Tuning the in-plane stress of ZnCdTe2 (P3m1) through the biaxial strain in the (0001) plane

At which biaxial strain in the (0001) plane does ZnCdTe2 (P3m1) attain an in-plane stress of -1.312 GPa within 0.200 GPa? I address this question with PET-OMAD-S in UPET. The settings available to me were -3, -1.5, +1.5 and +3 %, and I have no results in between.

At +3 %, the first calculation yields 2.154 GPa. At this point my result was too high. It is known that more stretching needs more tensile stress, so the next setting I chose was +1.5 %, and it yielded 1.112 GPa. A straight line through the last two runs reaches the target at about -2.0 %. The nearest available setting is -1.5 %, which gives -1.336 GPa. The result agrees with -1.312 GPa within the tolerance, which concluded the search. In total I made three runs.